Target: a lattice parameter c of 7.740 Å for ZrCo6SiGe5 (P6mm), within 0.005 Å, reached by adjusting the pressure. Each run is a PBE calculation in VASP 6.6.1. Only the settings 0, 2.5, 5 and 10 GPa can be used for runs.

The search begins at 0 GPa, which gives 7.763 Å. The value so far is too high. Since pressure usually shortens the lattice parameters, 5 GPa was run next. It gave 7.714 Å. The last two runs, joined by a straight line, point to about 2.3 GPa. At 2.5 GPa, the nearest available, 7.738 Å is obtained. This is close enough to the target. The search was completed in three runs.